For BaSrSi4 (I-4m2), which biaxial strain in the (001) plane brings the in-plane stress to −1.76 GPa, within 0.20 GPa? We calculate it with PBEsol, using GPAW. The settings we can actually compute are -1.5, -0.75, +0.75 and +1.5 %, and no others.

Run one, at −0.75 %: −0.86 GPa.
The value so far is too high. Since more stretching needs more tensile stress, the next setting to try is −1.5 %, and it gives −1.78 GPa.
That lands within the tolerance around the target −1.76 GPa, and we stop.